The question was which of 8 crystals of space group F-43m came to an effective hole mass of 2.5 mₑ, within 0.1 mₑ. Candidates were calculated one after the other with LDA in SIESTA.

For each candidate the band gap had been calculated before. The table gives these values.

| candidate | band gap (eV) |
|---|---|
| TiZnGaIr | 0.4 |
| SrTiGaIr | 0.4 |
| KBaZrNbO6 | 2.2 |
| Ag8S3O | 1.3 |
| Mg4HfSiO8 | 4.4 |
| Ag8SO3 | 0.4 |
| MgTiGaIr | 1.0 |
| BaCaScTaO6 | 3.0 |

For crystals of space group F-43m, earlier results showed band gap and effective hole mass rising together: where the band gap was larger, the effective hole mass was mostly larger as well. The candidates were chosen accordingly.

First candidate: SrTiGaIr. Its effective hole mass came out as 0.4 mₑ. To bring the value up toward the target, a larger band gap was tried: Mg4HfSiO8, at 4.4 eV, which gave 2.5 mₑ. That matched the target of 2.5 mₑ within the tolerance, and the search among crystals stopped here.